Which of 9 crystals that contain fluorine has a shear modulus within 1.0 GPa of 42.5 GPa? Candidates are calculated one by one with PET-OMat-S+D3(BJ) in UPET 0.3.1.

For each candidate, the volume per atom from earlier calculations is given below.

| candidate | volume per atom (Å³) |
|---|---|
| GaF3 (R-3c) | 11.927 |
| CsF (zinc blende) | 35.772 |
| K4Mg3NiF12 (Im-3m) | 13.004 |
| Cs2MnH3F3 (Fmm2) | 19.464 |
| K2MgSnF6 (C2/m) | 15.673 |
| RbMnF3 (cubic perovskite) | 15.720 |
| CsF (CsCl type) | 24.418 |
| NbF5 (I4/m) | 14.889 |
| KMnF3 (cubic perovskite) | 15.197 |

The candidates are crystals that contain fluorine. For such crystals that contain fluorine, earlier results link a larger volume per atom with a lower shear modulus in most cases. The choice relies on this link. The first candidate is KMnF3, with a shear modulus of 29.5 GPa. To bring the value up, GaF3 is calculated next, with a smaller volume per atom of 11.927 Å³. It yields 42.8 GPa. This is within the tolerance. The search ends after two runs with this crystal.